Screening crystals of space group I-4m2 by minimum direct gap

The target is a minimum direct gap of 1.258 eV, within 0.100 eV, and the candidates are 9 crystals of space group I-4m2. Calculations with optB88-vdW in CP2K are run for one of them at a time. For the structures themselves we relied on a previous relaxation with PBEsol.

We already know the mean atomic mass of all candidates, as follows.

| candidate | mean atomic mass (u) |
|---|---|
| LaTa2AgO7 | 65.5 |
| CsScF4 | 42.3 |
| LaYV2O8 | 38.1 |
| B3PN2 | 15.2 |
| Al2InP3 | 43.6 |
| Ga5SbAs2P2 | 68.2 |
| Al5Sb3As2 | 65.0 |
| ZrHfO4 | 55.6 |
| Al5As2P3 | 37.8 |

Among crystals of space group I-4m2, a higher mean atomic mass has mostly gone with a smaller minimum direct gap in earlier results. We use this to decide which candidate to try.

For Al2InP3, the first candidate, the minimum direct gap is 1.931 eV.

That is too high, so we turn to a crystal with a higher mean atomic mass: ZrHfO4, whose mean atomic mass is 55.6 u. It gives 4.397 eV.

The result for ZrHfO4 went against the rule of thumb, away from the target. This shows the mean atomic mass is not the whole story, and the search continues. Since the value is too high, we pick a candidate with a higher mean atomic mass. That is Ga5SbAs2P2, at 68.2 u, which yields 0.408 eV.

The straight line through the two most recent results meets the target at a mean atomic mass near 65.5 u. So LaTa2AgO7 is next, at 65.5 u, and it gives 1.319 eV.

This is the crystal we were looking for, and the search ends here.